At which pressure does Mg3CO (Cmme) reach a lattice parameter b of 7.122 Å, within 0.040 Å? This is answered with LDA calculations in SIESTA 5.4.2. Only the settings 0, 4, 8 and 16 GPa are available for calculation.

A first calculation at 0 GPa gives 7.421 Å. The search has so far given a value that is too high. We used the fact that pressure usually shortens the lattice parameters to choose the next setting. That setting is 8 GPa. The result is 7.199 Å. The change was in the right direction but too small. A run further on, at 16 GPa, gives 7.022 Å. Between 8 GPa and 16 GPa there is no further setting to try. The results for these two settings enclose the target of 7.122 Å. Neither is close enough to it. The best available choice is 8 GPa, which gives 7.199 Å. A linear estimate puts the target at about 11.5 GPa.